For NbAlPb2O6 (P4/mmm), the biaxial strain in the (001) plane is sought at which the mean nearest-neighbour distance equals 2.083 Å, with a tolerance of 0.001 Å. The values are obtained from calculations with PBEsol in SIESTA. For this purpose, computations are limited to the values -1, 0, +1 and +2 %.

The starting point is 0 %, which gives 2.088 Å. The result so far is too high. The relation that stretching a crystal usually moves its atoms apart determines the side on which the search continues, and the calculation at -1 % yields 2.083 Å. The result is therefore close enough to the target of 2.083 Å, and the search ends after two runs.